Which of 8 crystals that contain indium has a minimum direct gap of 1.56 eV, within 0.06 eV? We calculate the minimum direct gap for one candidate at a time, with PBEsol in VASP 6.6.1. The mean atomic mass of every candidate is already known. The table lists it.

```
candidate	structure	mean atomic mass (u)
KNa2InF6	Fm-3m	31.39
MgGaInO4	Imma	38.98
Ga2In2AsP3	Cm	67.12
Ga3InP4	Amm2	55.99
In2O3	R-3	55.53
GaIn5As2P4	P1	76.46
Al3InP4	I-42m	39.96
LiInSe2	I-42d	69.93
```

For crystals that contain indium, earlier results link the two properties: when the mean atomic mass is higher, the minimum direct gap is mostly smaller. We choose candidates with this in mind. The first candidate is KNa2InF6. Its minimum direct gap comes out as 4.68 eV. Too high. LiInSe2 has a higher mean atomic mass, 69.93 u. Its result is 1.60 eV. This crystal meets the target. No further calculation is needed.